### Finding the biaxial strain in the (111) plane at which ZnCu (CsCl type) reaches a target volume per atom

To locate the biaxial strain in the (111) plane at which ZnCu (CsCl type) attains a volume per atom of 12.52 Å³ within 0.03 Å³, we performed r2SCAN calculations in the unnamed plane-wave code at several settings. Only the settings -1, 0, +1 and +2 % are admissible in the runs, which means that the search proceeds over these values alone.

The first run, at 0 %, gives 12.45 Å³. As the current result is too low and stretching a crystal usually gives it more volume, the search continues on the side this indicates, with +1 %. That run gives 12.62 Å³. Between the neighbouring settings 0 % and +1 % the result passes the target of 12.52 Å³, but neither lies within the tolerance, so no setting is found. The nearest is 0 %, which gives 12.45 Å³. A linear interpolation between the two results reaches the target at roughly +0.4 %.